### Screening crystals that contain oxygen for a target minimum direct gap

Using PBEsol in the unnamed code, the minimum direct gap is calculated for candidates from 10 crystals that contain oxygen in turn until one lies within 0.080 eV of 2.657 eV.

The table lists the formation energy of each candidate, taken from earlier calculations.

| candidate | structure | formation energy (eV/atom) |
|---|---|---|
| La3YO6 | P3m1 | -3.4800 |
| Sc2AlGaSiO8 | Cm | -2.8546 |
| SnCO4 | P2 | -1.2206 |
| Ca2ScBiO6 | R-3 | -2.5008 |
| Zr2TiGe3O9 | Amm2 | -2.3268 |
| Sr3PbO4 | Pm-3m | -2.3815 |
| CaHf2PbO6 | P4/mmm | -2.8910 |
| LuVO4 | I4_1/amd | -3.0418 |
| Li2TaNbO6 | P4/mmm | -2.5364 |
| Ca3Ta2O8 | R-3m | -2.9769 |

The candidates are crystals that contain oxygen. For such crystals that contain oxygen, earlier results link a higher formation energy with a smaller minimum direct gap in most cases. The choice relies on this link. For the first candidate, CaHf2PbO6, the minimum direct gap comes out as 3.448 eV. The value exceeds the target, so the search moves to a higher formation energy. Zr2TiGe3O9, at -2.3268 eV/atom, gives 2.703 eV. The result matches the target of 2.657 eV within the tolerance, so this crystal is the one sought.